# Looking through crystals of space group C2/m that contain cobalt for a set longitudinal speed of sound

Among 14 crystals of space group C2/m that contain cobalt, we look for a longitudinal speed of sound of 5.17 km/s, within 0.05 km/s. Calculations with EAM in LAMMPS handle one candidate at a time.

Previous work has computed the volume per atom for each candidate. The table collects these values.

| candidate | volume per atom (Å³) |
|---|---|
| CoCu5 | 11.711 |
| Co2Ni4Pt3 | 11.945 |
| Co2NiPt3 | 12.825 |
| Co2Cu2Ag | 12.868 |
| Co5Pd2 | 12.357 |
| Ta3AlCo8 | 12.649 |
| CoCu3 | 11.652 |
| Co2Cu4Ag | 12.653 |
| Fe6Co | 11.635 |
| CoNi2Cu | 11.171 |
| FeCo3 | 11.214 |
| Co3Pt2 | 12.465 |
| Fe3CoNi2 | 11.358 |
| Co3NiCu2 | 11.295 |

The choice of candidates draws on a trend seen in crystals of space group C2/m that contain cobalt. There, a larger volume per atom mostly goes with a lower longitudinal speed of sound. The first candidate is Co2Cu4Ag. Its longitudinal speed of sound comes out at 4.24 km/s. This is below the target. A candidate with a smaller volume per atom should help, and Fe3CoNi2 has one, at 11.358 Å³. Its result is 4.93 km/s. The result is too low. The next pick is FeCo3, with a smaller volume per atom of 11.214 Å³. It returns 5.20 km/s. This crystal matches 5.17 km/s closely enough. The search is over.